## Tuning the band gap of TaNbO5 (Pm) through the pressure

The aim of this part of the work was to locate the pressure for which the band gap of TaNbO5 (Pm) equals 2.54 eV within a tolerance of 0.04 eV. The calculations were carried out with LDA in VASP 6.6.1. Since runs are possible only at 0, 4, 8 and 12 GPa, the answer is restricted to these values.

At 4 GPa, the initial run gives 2.04 eV. The result lies below the target. Because one run alone does not indicate the direction of change, we carried out a second calculation at 8 GPa, which yields 2.47 eV.

Although the change went the right way, it was too small, and the next calculation was therefore made further on, at 12 GPa. It yields 2.56 eV. The result is thus within the tolerance, and the search concluded after three runs in total.